# Biaxial strain in the (001) plane required for a target density in LiZnP (half-Heusler)

For LiZnP (half-Heusler), the biaxial strain in the (001) plane that gives a density of 3.810 g/cm³ within 0.010 g/cm³ is determined with PBEsol, using VASP. No settings other than -2, -1, 0, +1 and +2 % can be used for runs.

A first run is made at +2 % and gives 3.644 g/cm³. The value obtained so far is too low. Since stretching a crystal usually lowers its density, +1 % was run next, and 3.697 g/cm³ was obtained.

From a straight line through the two most recent results, the target is expected near −1.1 %. At −1 %, the closest available setting, 3.806 g/cm³ is obtained. The result at −1 %, 3.806 g/cm³, is within the tolerance, so −1 % is taken as the answer.